Calculations with the unnamed plane-wave code, using PBEsol, are performed candidate by candidate in order to find which of 10 crystals of space group P4mm has an elastic constant C33 of 554.7 GPa, within 20.0 GPa. Previous calculations provide the volume per atom for all of the candidates. These values are given below.

\begin{tabular}{lr}
\hline
candidate & volume per atom (Å³) \\
\hline
Mo2Si3Ge & 13.652 \\
CsTi2PC & 23.762 \\
TaWSi2Ge2 & 14.600 \\
TiWGe2 & 15.253 \\
Nb2W2CN & 12.521 \\
NbAlCuAg & 14.959 \\
TiCuAgRu & 14.276 \\
Sr2Cu2SeSF2 & 16.916 \\
HfTaNbRu3 & 15.836 \\
TiTaV2Ge2 & 14.769 \\
\hline
\end{tabular}

In earlier results for crystals of space group P4mm, the volumes per atom and elastic constants C33 have mostly moved in opposite directions, a larger volume per atom usually meaning a lower elastic constant C33. The selection follows this pattern.

The calculation for NbAlCuAg, the first candidate, yields 186.0 GPa.

This is too low, so a crystal with a smaller volume per atom is taken next: Mo2Si3Ge, whose volume per atom is 13.652 Å³. It gives 472.7 GPa.

A linear estimate places the target at a volume per atom of about 13.278 Å³, and the remaining candidate nearest to it is Nb2W2CN, whose volume per atom is 12.521 Å³. Its result is 566.4 GPa.

This is the crystal that was looked for, and no further candidates need be examined.